Which of 12 crystals that contain tungsten has a density of 7.931 g/cm³, within 0.400 g/cm³? The density is calculated with r2SCAN in the unnamed code, one candidate at a time.

Each candidate's mean atomic mass, known beforehand, is given below.

| candidate | structure | mean atomic mass (u) |
|---|---|---|
| TaWMo | P3m1 | 153.6 |
| WSe3 | P6/mmm | 105.2 |
| WGeO5 | I4mm | 48.1 |
| WMo2 | I4/mmm | 125.2 |
| TaNb2WC2 | P3m1 | 95.8 |
| Li2TiWO6 | P4/m | 34.2 |
| Zr3WSi2 | Fmm2 | 85.6 |
| WO3 | ReO3 type | 58.0 |
| TiW2CN2 | Cm | 75.9 |
| TaW3 | Cmmm | 183.1 |
| AlIrWMo | Pmmm | 124.7 |
| Zr4W3MoSi8 | Pm | 77.3 |

For crystals that contain tungsten, earlier results link a higher mean atomic mass to a higher density in most cases, which helps pick the next candidate.

For WMo2, the first candidate, the density comes out as 13.228 g/cm³. Since the value is too high, Zr4W3MoSi8 is tried next for its lower mean atomic mass of 77.3 u. It gives 8.115 g/cm³. That matches 7.931 g/cm³ within the tolerance. The search stops after two runs.